Screening crystals that contain nitrogen for a target shear modulus

The workflow calculates the shear modulus of 12 crystals that contain nitrogen, one at a time. It stops when a result lies within 3.00 GPa of 80.03 GPa. The calculations use SevenNet-0 in SevenNet 0.13.0.

Each candidate has a formation energy from earlier calculations. These values are collected in the following table.

```
candidate          formation energy (eV/atom)
HfTi2N3 (R32)                         −1.5399
AlGa2P2N (Imm2)                       −0.4104
Ca2MgAsN (P4/mmm)                     −1.0074
ScGaN2 (P3m1)                         −1.0364
B8AsP3N4 (R3m)                        −0.2488
NbMo2CN2 (P3m1)                       −0.3924
Nb2WCN2 (P3m1)                        −0.4514
HfTiCrN3 (Imm2)                       −1.3197
CrMoN2 (R-3m)                         −0.4420
SiGeSn2N4 (Pma2)                      −0.1837
HfNb5N6 (C2/m)                        −1.1623
HfTiN2 (P4/mmm)                       −1.7781
```

For crystals that contain nitrogen, earlier results show a trend. Where the formation energy is higher, the shear modulus is mostly lower. The choice of candidates follows this trend. The first calculation is for HfTiN2. The shear modulus is 115.06 GPa. The value is too high. HfNb5N6 is calculated next, because its formation energy of −1.1623 eV/atom is higher. The result is 113.11 GPa. This result is too high. The next candidate therefore has a higher formation energy. It is Nb2WCN2, with a formation energy of −0.4514 eV/atom. Its result is 119.89 GPa. The rule of thumb fails for Nb2WCN2, whose result moved away from the target. This shows that the formation energy does not explain everything. The search proceeds. Since the value is too high, the next crystal needs a higher formation energy. SiGeSn2N4 has a formation energy of −0.1837 eV/atom. Its calculated value is 44.59 GPa. A straight line through the last two results puts the target at a formation energy of about −0.3097 eV/atom. Among the remaining candidates, B8AsP3N4 comes nearest, at −0.2488 eV/atom. It gives 79.79 GPa. This crystal is the one that was looked for. The search ends here.